Finding the strain along [11-20] under uniaxial stress at which CaTi4S8 (R-3m) reaches a chosen volume per atom

Calculations with PBE in VASP 6.6.1 are used to find out which strain along [11-20] under uniaxial stress brings the volume per atom of CaTi4S8 (R-3m) to 21.096 Å³, to within 0.020 Å³. Only a fixed set of settings is available for the runs, namely -2, -1, 0, +1 and +2 %.

Starting at 0 %, the calculated value is 21.308 Å³. Because stretching a crystal usually gives it more volume, and the value at this point is too high, it makes sense to move to -2 %. This run gave 21.085 Å³.

This is within the tolerance of the target, so the search ends here. If the runs are interpolated, the setting for exactly 21.096 Å³ comes out as about -1.90 %.